Lattice parameter c of BaTi2PbO6 (Amm2) as a function of pressure

For BaTi2PbO6 (Amm2), the question is which pressure gives a lattice parameter c of 5.575 Å within 0.010 Å. Each run is a PBEsol calculation in VASP. The entries for this crystal cover 0, 5, 10 and 20 GPa and no other settings.

A first calculation at 0 GPa yields 5.673 Å.

The current result is too high, and pressure usually shortens the lattice parameters. The search therefore moves to 5 GPa. This gives 5.572 Å.

With this run the target of 5.575 Å is reached within the tolerance, after two runs in all.